**Finding the strain along [100] under uniaxial stress that gives SrCaTi2O6 (Pmm2) a chosen minimum direct gap**

At which strain along [100] under uniaxial stress does the minimum direct gap of SrCaTi2O6 (Pmm2) reach 2.71 eV, within 0.01 eV? This section answers the question with r2SCAN calculations in the unnamed plane-wave code. Keep in mind that the settings are fixed in advance. Only 0, +0.75, +1.5 and +2.25 % can be used.

At +0.75 %, the first run gives a value of 2.66 eV. That is too low. To find out which way to move, a second run at +1.5 % is needed. It gives 2.62 eV. A linear estimate from the last two runs puts the target near -0.19 %. The nearest setting we can use is 0 %. It gives 2.71 eV. This meets the tolerance, and the search finishes.